Among 10 crystals with the half-Heusler structure, a crystal with a maximum zone-centre phonon frequency without LO shift of 219.8 cm⁻¹, within 8.0 cm⁻¹, is sought. Candidates are calculated one after the other with PBEsol in Quantum ESPRESSO 7.5.

Values of mean nearest-neighbour distance from earlier calculations are given below for each candidate.

| candidate | mean nearest-neighbour distance (Å) |
|---|---|
| CsKTe | 3.67 |
| ZrCoP | 2.44 |
| TaRuP | 2.51 |
| LaPtSb | 2.93 |
| BaSrSn | 3.52 |
| TiCoSb | 2.52 |
| ZrPtSi | 2.63 |
| MnCoS | 2.31 |
| ZrRuTe | 2.71 |
| TaGaPt | 2.60 |

The selection is guided by a trend seen in earlier results for crystals with the half-Heusler structure: where the mean nearest-neighbour distance is larger, the maximum zone-centre phonon frequency without LO shift is mostly lower.

A first calculation was made for BaSrSn, giving 98.2 cm⁻¹. Since the result was too low, ZrRuTe was chosen next for its smaller mean nearest-neighbour distance of 2.71 Å. A value of 215.0 cm⁻¹ was obtained. This crystal is therefore taken to be the one sought, and the search is concluded after two runs.